# Finding the strain along [11-20] under uniaxial stress that gives Sc3Se3N (P-62m) a specified mean nearest-neighbour distance

The task is to find the strain along [11-20] under uniaxial stress at which the mean nearest-neighbour distance of Sc3Se3N (P-62m) reaches 2.338 Å, within 0.001 Å. This is answered by calculations with CHGNet 0.3.0 in the chgnet package. The settings for which runs can be made are limited to -1.5, 0, +1.5 and +3 %. Values between or beyond these cannot be calculated.

The search begins at +1.5 %, where the result is 2.344 Å. With the value too high, the choice of the next setting follows from physics: stretching a crystal usually moves its atoms apart. The run at 0 % gives 2.338 Å. The result agrees with the target of 2.338 Å within the tolerance, so the search is complete after two runs.